### Pressure needed for a chosen mean nearest-neighbour distance in Si4SnC5 (P3m1)

We look for the pressure at which Si4SnC5 (P3m1) has a mean nearest-neighbour distance of 1.9042 Å. A deviation of up to 0.0009 Å is accepted. Each run is a PBE calculation with VASP. The list of possible settings is fixed: 0, 1.5, 3 and 6 GPa. Runs at other settings are not possible.

At 0 GPa, the first calculation gives 1.9087 Å.

The search stands at a value that is too high. It is known that pressure usually brings the atoms closer together. Following that, the next setting is 3 GPa. It gives 1.8998 Å.

Drawing a straight line through the last two results gives about 1.5 GPa. The next run is at 1.5 GPa, the nearest option. The result is 1.9042 Å.

This value is close enough to the target of 1.9042 Å. The search took three runs.